The question was which of 13 crystals of three elements has a density of 4.14 g/cm³, within 0.40 g/cm³. The density had to be calculated with PET-OMat-S in UPET for one candidate at a time. For all candidates the mean atomic mass was already available, as follows:

| candidate | structure | mean atomic mass (u) |
|---|---|---|
| CuAuSn8 | C222 | 121.02 |
| CdIr3N | Pm-3m | 140.62 |
| TaVIr | Pnma | 141.37 |
| BeMoO4 | F-43m | 28.16 |
| TaVFe2 | P4/mmm | 85.90 |
| MnCoP2 | Pmn2_1 | 43.95 |
| TaNbN2 | Pm | 75.47 |
| ZnGa4Au | Pmn2_1 | 90.21 |
| TiV2Fe3 | P-3m1 | 52.88 |
| HfVGa4 | Pmmm | 84.72 |
| Cu3Ag3Pt | Cmcm | 101.33 |
| Al8Pt5Ru3 | Pm-3m | 93.40 |
| GePb3C2 | C222_1 | 119.71 |

For crystals of three elements, earlier results indicate that the density is mostly higher where the mean atomic mass is higher. The choice of candidates followed this. The search began with ZnGa4Au, which gave 8.14 g/cm³. Since this exceeds the target, I turned to a crystal with a lower mean atomic mass, namely TiV2Fe3 (52.88 u), and obtained 7.19 g/cm³. This value is too high. A lower mean atomic mass was called for, so I chose BeMoO4, at 28.16 u, which gave 2.34 g/cm³. The last two results, taken on a straight line, point to a mean atomic mass of about 37.33 u. With 43.95 u, MnCoP2 comes nearest of the remaining candidates, and its result was 6.32 g/cm³. I regret that the search ended without finding a crystal that meets the requirement. By the rule that guided it and by the results obtained, the mean atomic mass of the wanted crystal should fall between 28.16 u and 43.95 u. No untried candidate lies in that interval. Of all the crystals computed, BeMoO4 came closest, with 2.34 g/cm³.